# Locating a crystal with a chosen shear modulus among crystals that contain indium

We look for a crystal among 15 crystals that contain indium whose shear modulus is 43 GPa, to within 4 GPa. Each candidate is calculated separately with PET-MAD-S 1.6+D3(BJ), using UPET 0.3.1.

The following table gives, for each candidate, the mean nearest-neighbour distance as found in earlier calculations.

```
candidate            mean nearest-neighbour distance (Å)
Ga2InSbAs2 (P3m1)                                  2.531
In3CuP2Te2 (P-4m2)                                 2.555
In2TeSe (P3m1)                                     2.741
Sc5In3N8 (Cmm2)                                    2.237
GaIn4N5 (R3m)                                      2.086
GaInAg2Te4 (I-4)                                   2.689
AlInS3 (R32)                                       2.445
YGaIn2N4 (Cm)                                      2.060
AlIn2AsP2 (Cm)                                     2.451
Al2InSb3 (I-4m2)                                   2.689
Al2In2SbAsP2 (Pmm2)                                2.480
ScInN2 (C2/m)                                      2.241
In6TeSe2S3 (Cm)                                    2.603
AlInAsP (Pmm2)                                     2.445
AgInTe2 (I-42d)                                    2.784
```

Among crystals that contain indium, a larger mean nearest-neighbour distance mostly goes with a lower shear modulus, as earlier results show. We use this to choose which candidate to calculate.

1. For Sc5In3N8, the first candidate, the shear modulus is 130 GPa.
2. That is too high, so a crystal with a larger mean nearest-neighbour distance is next: AgInTe2, with a mean nearest-neighbour distance of 2.784 Å. It gives 10 GPa.
3. The last two results, on a straight line, point to a mean nearest-neighbour distance of roughly 2.634 Å. Among those left, In6TeSe2S3 is closest (2.603 Å). Result: 15 GPa.
4. That is too low, so a crystal with a smaller mean nearest-neighbour distance is next: AlInS3, with a mean nearest-neighbour distance of 2.445 Å. It gives 41 GPa.

That meets the target of 43 GPa, so the search stops with this crystal.